Target: a density of 4.921 g/cm³ (within 0.100 g/cm³) for Ge (diamond). The share of Ge replaced by Si is varied and each setting is calculated with LDA in SIESTA. The entries for this crystal cover 0, 12.5, 62.5, 75 and 100 % and no other settings.

Starting at 100 %, the run gives 2.338 g/cm³. A value below the target at the end of the range leaves only one direction open. The run with 62.5 % comes next and gives 3.568 g/cm³. A linear estimate through the last two points gives about 21 %, so the next run is at 12.5 %. It yields 4.990 g/cm³. The result meets the target of 4.921 g/cm³ within the tolerance. The search is complete.

The table that follows lists each run described above, in order.

| share replaced (%) | density (g/cm³) |
|---|---|
| 100 | 2.338 |
| 62.5 | 3.568 |
| 12.5 | 4.990 |